### Share of Ca replaced by Pb required for a given heat capacity at 300 K of CaS (rock salt)

This search looks for the share of Ca replaced by Pb that gives CaS (rock salt) a heat capacity at 300 K of 25.12 J/(K·mol of atoms), allowing 0.09 J/(K·mol of atoms). All runs are done in VASP with PBEsol. Only the settings 0, 25, 50, 75 and 100 % are accessible to the calculations.

The first run, at 75 %, gives 24.67 J/(K·mol of atoms).

Since the value is too low and its dependence on the setting is not yet known, a second run is made at 100 %. It gives 25.16 J/(K·mol of atoms).

This meets the target of 25.12 J/(K·mol of atoms) within the tolerance, and the search is complete after two runs.